### Adjusting pressure to obtain a given lattice parameter a for KNaAl2Ge2 (P4mm)

Calculations with optB86b-vdW, run in VASP 6.6.1, are used to locate the pressure at which the lattice parameter a of KNaAl2Ge2 (P4mm) comes to 4.14 Å, with a tolerance of 0.01 Å. Calculations are available at 0, 2, 4, 6 and 8 GPa and at no other settings.

The first run, at 0 GPa, gives 4.24 Å. The value so far is too high. Since pressure usually shortens the lattice parameters, the next setting is 4 GPa, which gives 4.14 Å. With 4.14 Å at 4 GPa, the target of 4.14 Å is reached within the tolerance. The search took two runs.